Our question: at what biaxial strain in the (100) plane does the in-plane stress of TaW3S8 (Cm) reach -3.3 GPa, within 0.5 GPa? We answer it with GFN1-xTB calculations in tblite 0.8.0. Keep in mind that we cannot pick any setting we like. Runs exist for -2, -1, +1 and +2 % and nothing else.

Our starting point is -1 %. There the value is -2.3 GPa. We are too high at the moment. Recall that more stretching needs more tensile stress. This points us to -2 %, which gives -4.9 GPa. So the available settings are not fine enough. The target of -3.3 GPa falls between the results for -2 % and -1 %, two neighbours, and both miss. The closer result is for -1 %: -2.3 GPa. A linear estimate places the target at about -1.4 %.